# Among sheets that contain bismuth: finding a crystal with a given electron affinity

The question was which of 8 sheets that contain bismuth had an electron affinity of 4.2 eV, within 0.1 eV. We calculated the electron affinity one candidate at a time, with r2SCAN+D3(BJ) in GPAW 26.7.0. Before these calculations, the structures were relaxed with PBE+D3(BJ). The table shows the band gap of the candidates, as found in earlier calculations.

| candidate | form | band gap (eV) |
|---|---|---|
| Bi2Se3 | 2 layers | 0.73 |
| Bi2Te2Se | single layer | 1.20 |
| Bi2TeSe2 | single layer | 1.52 |
| CaBiS2F | single layer | 0.96 |
| Bi2Te3 | parallel, Te over Bi | 0.95 |
| Bi3SbTe6 | single layer | 1.21 |
| BiSbTeSe2 | turned 180°, Se over Sb | 0.85 |
| BiI3 | 3 layers | 2.75 |

Earlier results for sheets that contain bismuth showed a pattern. Those with a larger band gap mostly had a smaller electron affinity. This guided the choice. The search began with CaBiS2F, which gave 4.0 eV. The value fell short, so we moved to a smaller band gap. Bi2Se3, at 0.73 eV, gave 5.0 eV. We drew a straight line through the last two results. It reached the target at a band gap of about 0.91 eV. The closest remaining candidate was Bi2Te3 (0.95 eV). It gave 4.2 eV. This was the one. It met the target of 4.2 eV, and the search ended after three runs.